The search covers 8 crystals of space group Cm that contain nitrogen. Effective hole mass is calculated successively with LAK in VASP 6.6.1 until a value within 0.010 mₑ of 0.612 mₑ is found. Before the property calculations, each structure was relaxed with PBEsol. Table: band gap per candidate, from earlier calculations.

\begin{tabular}{lr}
\hline
candidate & band gap (eV) \\
\hline
AlGa6InN8 & 2.31 \\
Y2Sc2AlN5 & 1.08 \\
YScN2 & 0.62 \\
Sc5GaIn2N8 & 1.72 \\
Y2Sc2GaN5 & 1.34 \\
Ga2InBN4 & 1.71 \\
Al4GaBN6 & 4.86 \\
Y2Sc2InN5 & 1.61 \\
\hline
\end{tabular}

Earlier results for crystals of space group Cm that contain nitrogen show that those with a larger band gap mostly have a larger effective hole mass. This guides the choice of candidates.

Candidate 1: AlGa6InN8, result 0.671 mₑ. Too high. Next candidate with a smaller band gap: Sc5GaIn2N8 (1.72 eV), result 0.807 mₑ. With Sc5GaIn2N8, the search moved away from the target, showing that band gap is not all that counts. Since the value is above the target, YScN2 is chosen for its smaller band gap (0.62 eV). Result: 0.385 mₑ. Linear estimate from the last two results: band gap ≈ 1.21 eV. Nearest remaining candidate: Y2Sc2AlN5 (1.08 eV), result 0.615 mₑ. Search complete: this crystal meets 0.612 mₑ.